We have 8 crystals that contain cobalt. We want one whose mean nearest-neighbour distance is 2.58 Å, give or take 0.02 Å. Candidates are calculated one by one with LDA in ABINIT.

The mean atomic mass is already known for every candidate. It is listed below.

```
candidate     structure  mean atomic mass (u)
TiCoSb     half-Heusler                  76.2
CoAgO2         P6_3/mmc                  49.7
ZrCoP      half-Heusler                  60.4
CoNiSiSn           P4mm                  66.1
ZrCoBi     half-Heusler                 119.7
ZrCoSb     half-Heusler                  90.6
ZrCoAs     half-Heusler                  75.0
NaCoO2             R-3m                  28.5
```

Earlier work on crystals that contain cobalt helps here. In those crystals, the mean nearest-neighbour distance mostly rises as the mean atomic mass rises. So we pick candidates accordingly. ZrCoAs comes first. Its mean nearest-neighbour distance is 2.48 Å. That is too low. So we pick a crystal with a higher mean atomic mass: ZrCoSb, whose mean atomic mass is 90.6 u. It gives 2.59 Å. So this crystal is the one sought. We stop here.